# Finding the biaxial strain in the (0001) plane at which Ga3InP4 (R3m) reaches a target strain normal to the plane

For Ga3InP4 (R3m), the aim is to find the biaxial strain in the (0001) plane at which the strain normal to the plane comes to -0.719 %, within 0.100 %, using PBEsol calculations in SIESTA 5.4.2. Only the settings -3, -1.5, +1.5 and +3 % were available for the runs.

The first run, at -3 %, gives 1.548 %. It is known that a crystal that is stretched in a plane usually gets thinner across it. With the present value too high, the next run therefore uses -1.5 %, which yields 0.760 %. Linear estimation from the last two runs gives about +1.3 %. Of the available settings, +1.5 % lies nearest, and it yields -0.743 %. With this value inside the tolerance, the search is complete after three runs.